The question here is which of 9 films that contain cadmium reaches an ionisation energy of 7.529 eV, within 0.100 eV. Candidates are calculated one after the other with PBEsol, using VASP. Structural relaxation was done beforehand with PBE, and the values here were calculated on those structures.

For each candidate, the band gap is already known from previous calculations. These values are listed below.

| candidate | crystal structure | film | band gap (eV) |
|---|---|---|---|
| AlInCdO4(11-20) | R3m | 8.4 Å | 1.1 |
| ZnCdHgTe3(010) | Cm | 6.9 Å | 1.2 |
| Cd2As2O7(110) | C2/m | 5.6 Å | 1.9 |
| CdSb(010) | Pbca | 8.4 Å | 0.6 |
| CdF2(110) | fluorite | 7.7 Å | 2.7 |
| Cd2TeSe(11-20) | P3m1 | 11.3 Å | 1.2 |
| Cd3TeSeS(100) | Imm2 | 8.9 Å | 1.1 |
| CdSnTeSe(11-20) | R3m | 8.7 Å | 0.7 |
| ZnCdO2(11-20) | R3m | 6.9 Å | 0.9 |

The choice of candidates is guided by earlier results for films that contain cadmium. In these, a larger band gap has mostly come with a higher ionisation energy. The first candidate is ZnCdO2(11-20), and its ionisation energy comes out as 5.797 eV. The last result is too low, so a crystal with a larger band gap is next: Cd2As2O7(110), whose band gap is 1.9 eV. It gives 7.467 eV. It matches the target of 7.529 eV, so the search ends here.